Which biaxial strain in the (11-20) plane gives Zn3TeSeS (P3m1) the desired band gap

The goal is a band gap of 0.365 eV for Zn3TeSeS (P3m1), within 0.010 eV. We vary the biaxial strain in the (11-20) plane and calculate with PBE in GPAW. Calculations are available only at -3, -1.5, 0 and +3 %.

A first run at 0 % yields 0.340 eV. The result is too low. To find the direction, we run at −3 % and obtain 0.390 eV. A straight line through the last two runs reaches the target at about −1.5 %. The nearest available setting is −1.5 %. It gives 0.366 eV. The target is reached within the tolerance. In total, three runs were made.